Search of crystals that contain niobium by formation energy

Goal: a formation energy of -0.55 eV/atom, within 0.03 eV/atom. Candidates: 12 crystals that contain niobium. Method: r2SCAN+SOC in the unnamed code, one candidate per run. The table below gives the volume per atom for each candidate. The values come from earlier calculations.

| candidate | volume per atom (Å³) |
|---|---|
| Nb3AgPtW3 (Pmmm) | 16.671 |
| Nb2W2CN3 (P3m1) | 10.549 |
| Ti2NbGe6 (C222) | 15.889 |
| Ta4NbC4 (I4/m) | 12.144 |
| TiNb2Si6 (C222) | 14.370 |
| NbAl6W (P4/mmm) | 15.309 |
| TaNb6 (I4/mmm) | 18.029 |
| Zr2Nb4C3 (P-3m1) | 14.997 |
| TiNb2Ru3 (P4/mmm) | 15.294 |
| NbMo3N4 (P-6m2) | 10.201 |
| Nb2AlC (R-3m) | 14.816 |
| ZrNb5N6 (P-6m2) | 10.856 |

The rule for crystals that contain niobium is simple. A larger volume per atom mostly comes with a higher formation energy. So volume per atom guides the search.

Start with TiNb2Ru3. The result is -0.44 eV/atom. The result is above the target. We pick a crystal with a smaller volume per atom. This is TiNb2Si6, at 14.370 Å³. It gives -0.54 eV/atom. This is the crystal we were looking for.